For NbP (I4_1md), we searched for the strain along [001] under uniaxial stress yielding a mean nearest-neighbour distance of 2.5471 Å within 0.0002 Å, with each run calculated at the PBE level in VASP. Runs can be carried out only at -1.5, 0, +1.5 and +3 %, with no intermediate settings.

Starting at 0 %, we obtain 2.5416 Å. It is known that stretching a crystal usually moves its atoms apart. As the value reached so far is too low, the search moves to the side this points to, where +1.5 % gives 2.5466 Å.

Moving in the same direction to +3 %, since the last step had not gone far enough, we find 2.5472 Å. The result lies close enough to 2.5471 Å to fall within the tolerance, and no further runs are needed. An exact value of 2.5471 Å would correspond, by interpolation, to about +2.75 %.